The aim is to set the share of Na replaced by Ag so that Na3CuI4 (P-43m) reaches a mean nearest-neighbour distance of 2.77 Å, to within 0.01 Å. Calculations with r2SCAN in the unnamed code are used for this. Bear in mind that the runs are limited to 0, 33.3, 66.7 and 100 %.

A first calculation at 0 % gives 2.80 Å.
Starting at an extreme setting gave a value that was too high. Only one direction is now open. The next run uses 66.7 % and returns 2.73 Å.
From the last two runs, a linear estimate gives roughly 29 %. The closest setting we can use is 33.3 %. There the value is 2.77 Å.
The result falls within the tolerance. No further runs are needed.